Picking a crystal with a set formation energy from crystals that contain titanium

Here the task is to pick, out of 16 crystals that contain titanium, one whose formation energy is -2.43 eV/atom, within 0.10 eV/atom. Each candidate is run separately with PBEsol in VASP 6.6.1. For each candidate, the volume per atom is available from earlier calculations:

| candidate | volume per atom (Å³) |
|---|---|
| TiCu9Pt2 (P4/mmm) | 12.44 |
| TiNiGePb (Pmn2_1) | 17.81 |
| Sc2TiAlO6 (P4/mmm) | 10.21 |
| ZrTiCo2Bi2 (P-4m2) | 18.47 |
| Li2ZrTi (Imma) | 19.56 |
| ZrTi2NbN4 (P2/m) | 10.23 |
| Ti3NbMo4 (P4/mmm) | 15.55 |
| TiAl2BiO6 (R32) | 10.06 |
| TiVC2 (P-4m2) | 11.93 |
| Hf2Ti2CN3 (R-3m) | 10.58 |
| Ti2SiGeN4O2 (P1) | 14.71 |
| Ti2Ni (P-3m1) | 14.34 |
| TiTaSn2O6 (Fm-3m) | 12.51 |
| TiMo3N2 (Imm2) | 11.68 |
| RbLaTiNbO6 (F-43m) | 12.50 |
| ZrTi3N2 (Amm2) | 12.97 |

Earlier results for crystals that contain titanium show that those with a larger volume per atom mostly have a higher formation energy, which helps guide the choice. For TiTaSn2O6, the first candidate, the calculation gives -2.21 eV/atom. Since the result is above the target, I picked TiMo3N2, with a smaller volume per atom of 11.68 Å³, and got -0.75 eV/atom. Here TiMo3N2 breaks the rule of thumb, moving away from the target, so more than volume per atom matters. To bring the value down, TiAl2BiO6 is next, as its volume per atom is smaller (10.06 Å³). The result is -2.44 eV/atom. This crystal matches -2.43 eV/atom within tolerance, which ends the search.